We want to find, among 8 crystals that contain lanthanum, one with a Young's modulus of 40 GPa, give or take 6 GPa. I calculate the Young's modulus with MACE-MPA-0 in MACE for one candidate after the other.

From earlier calculations, the mean nearest-neighbour distance of each candidate is already known. Here they are:

<table>
<tr><th>candidate</th><th>structure</th><th>mean nearest-neighbour distance (Å)</th></tr>
<tr><td>LaScMn2O6</td><td>P-3m1</td><td>2.02</td></tr>
<tr><td>LaYCu2Te2O2</td><td>P4mm</td><td>2.49</td></tr>
<tr><td>La2Sc8AlInN12</td><td>C2/m</td><td>2.19</td></tr>
<tr><td>LaAl2Ga5O12</td><td>R3</td><td>1.95</td></tr>
<tr><td>Cs2NaLaCl6</td><td>P4/mmm</td><td>3.01</td></tr>
<tr><td>AcLa</td><td>P4/mmm</td><td>3.86</td></tr>
<tr><td>Ba2LaNbO6</td><td>Fm-3m</td><td>2.27</td></tr>
<tr><td>LaYCl6</td><td>P-3</td><td>2.83</td></tr>
</table>

What helps here is that, for crystals that contain lanthanum, earlier results show a larger mean nearest-neighbour distance mostly going with a lower Young's modulus. I picked candidates on that basis.

I started with LaScMn2O6, which gave 151 GPa. The value is too high, so the next choice was LaYCl6, whose mean nearest-neighbour distance is larger at 2.83 Å. It came out at 40 GPa. Since that is close enough to 40 GPa, this crystal is the one the search was meant to find, and the search ends after two runs.